Solving for the pressure at which La (P6_3/mmc) reaches a target lattice parameter c

The question is at which pressure the lattice parameter c of La (P6_3/mmc) reaches 11.67 Å. A tolerance of 0.01 Å is allowed. Calculations with PBEsol in Quantum ESPRESSO 7.5 answer it. Only the following settings can be computed: 0, 0.5, 1, 1.5 and 2 GPa.

At 0 GPa, the first run yields 11.80 Å. The value so far is too high. We know that pressure usually shortens the lattice parameters. The next setting is therefore 1 GPa. It gives 11.67 Å. The result is close enough to 11.67 Å. No further run is needed.